Using the unnamed code with PBEsol, we calculate the volume per atom of 9 crystals of space group R-3m one at a time, until one reaches 13.063 Å³ within 0.300 Å³.

The table below lists the mean atomic mass of each candidate, which is already known.

| candidate | mean atomic mass (u) |
|---|---|
| Sc4AlN5 | 28 |
| Nb5Al2C3 | 55 |
| Mg3ZnC4N8 | 19 |
| Sc2InBN4 | 34 |
| Ca2Ir3O8 | 60 |
| Ga2PCl | 51 |
| TaNiSi4 | 59 |
| AgAu3O2 | 122 |
| HfSi5N8 | 31 |

Among crystals of space group R-3m, a higher mean atomic mass has mostly gone together with a larger volume per atom in earlier results. This helps us decide which candidate to try next.

The first candidate is HfSi5N8, and its volume per atom comes out as 9.169 Å³. That lies below the target, so we look for a higher mean atomic mass. The choice is Ca2Ir3O8, whose mean atomic mass is 60 u, and the result is 12.866 Å³. This is close enough to the target, so we have found the crystal in question.